This section searches 12 crystals that contain tellurium for one with a minimum direct gap of 0.63 eV within 0.10 eV. Each candidate's minimum direct gap is calculated in turn with HSE06@PBE, using GPAW. Prior to these calculations, all structures had been relaxed using PBE. The candidates, with their previously known mean atomic masses, are these:

| candidate | structure | mean atomic mass (u) |
|---|---|---|
| Pb8Te7Se | C2/m | 164.4 |
| MgTe | wurtzite | 76.0 |
| Na6TeSCl2 | C2 | 36.9 |
| Zn3CdTe2S2 | P-4m2 | 78.5 |
| La2BeP2Te | P-6m2 | 79.4 |
| MgZnTe2 | P-4m2 | 86.2 |
| Ba2MgTeO6 | Fm-3m | 52.3 |
| B2TeS2 | I4_1md | 42.7 |
| Ge6SnTe6Se | Cm | 99.9 |
| SnPbTe2 | P4/mmm | 145.3 |
| LiSbTe2 | R3m | 96.0 |
| BaSrMgTeO6 | F-43m | 47.3 |

Previous results show a tendency, within crystals that contain tellurium, for a higher mean atomic mass to go with a smaller minimum direct gap. This informs the order in which candidates are examined.

1. The first candidate is BaSrMgTeO6, whose minimum direct gap comes out at 3.63 eV.
2. This is too high, so a crystal with a higher mean atomic mass comes next: SnPbTe2, whose mean atomic mass is 145.3 u. It gives 0.37 eV.
3. Since the result is below the target, Ge6SnTe6Se is chosen next for its lower mean atomic mass of 99.9 u. Its result is 0.63 eV.

This crystal is therefore the one being looked for.